A target density of 4.054 g/cm³, with a tolerance of 0.007 g/cm³, is set for Mg3Sb2 (P-3m1). The required biaxial strain in the (0001) plane is located by calculations with PBEsol in SIESTA. No settings other than -2.25, -1.5, -0.75 and 0 % can be used for runs.

The initial calculation is performed at 0 % and yields 4.010 g/cm³.

Because stretching a crystal usually lowers its density, and the value so far is too low, the search was moved to -0.75 %. A value of 4.052 g/cm³ was found.

This lies within the tolerance of the target, and the search is stopped here.